Calculations with PBEsol in Quantum ESPRESSO were run one candidate at a time to find which of 13 crystals with the Heusler structure had an elastic constant C12 of 161 GPa, within 4 GPa.

Earlier calculations had given the mean nearest-neighbour distance for every candidate. The values were as follows.

| candidate | mean nearest-neighbour distance (Å) |
|---|---|
| YInCu2 | 2.8254 |
| NbV2W | 2.6696 |
| AlGaRu2 | 2.5822 |
| TiV2W | 2.6491 |
| YInAg2 | 2.9777 |
| TaAlFe2 | 2.5300 |
| LiAl2Pt | 2.6125 |
| CuRh2Sn | 2.6532 |
| HfInAg2 | 2.8873 |
| Ga2CoRu | 2.5290 |
| Mg2AgSb | 3.0045 |
| YInAu2 | 2.9780 |
| LiIn2Ir | 2.7873 |

Earlier results for crystals with the Heusler structure showed that those with a larger mean nearest-neighbour distance mostly had a lower elastic constant C12, and this guided the choice of candidates.

First, TaAlFe2 was calculated, giving an elastic constant C12 of 140 GPa.

With the result too low, we chose Ga2CoRu, whose mean nearest-neighbour distance of 2.5290 Å was smaller. Its calculation gave 161 GPa.

This was the crystal we had been looking for, and the search ended there.